The goal is an ionisation energy of 4.92 eV, within 0.10 eV. We test 11 films with (001) faces one by one, using r2SCAN in VASP.

For each candidate, the band gap is known from earlier calculations. The values are as follows.

```
candidate	crystal structure	film	band gap (eV)
RhPSe(001)	P2_13	11.6 Å	0.3
AgCl(001)	–	8 Å, Ag at the surface	1.5
PtSbAs(001)	P2_13	12.4 Å	0.2
Si(001)	diamond	4.1 Å, H-capped	2.5
GaAlN2(001)	–	8 Å, Ga at the surface	1.2
SiGeO4(001)	P-42_1m	5.6 Å	3.7
MgZnO2(001)	–	8 Å, Zn at the surface	1.9
NbAlO4(001)	C2/m	18.5 Å	3.7
NbInO4(001)	P2/c	5.1 Å	3.1
RbI(001)	–	8 Å, Rb at the surface	4.5
BaSe(001)	rock salt	13.3 Å	2.4
```

For films with (001) faces, band gap and ionisation energy mostly rise together in earlier results. A larger band gap therefore suggests a higher ionisation energy. A first calculation, for Si(001), gives 5.86 eV. Too high, so a crystal with a smaller band gap is tried: GaAlN2(001), at 1.2 eV, which gives 4.25 eV. Since this is too low, a crystal with a larger band gap is taken next: MgZnO2(001), with a band gap of 1.9 eV, which gives 5.00 eV. The tolerance is met. The search is complete after three runs.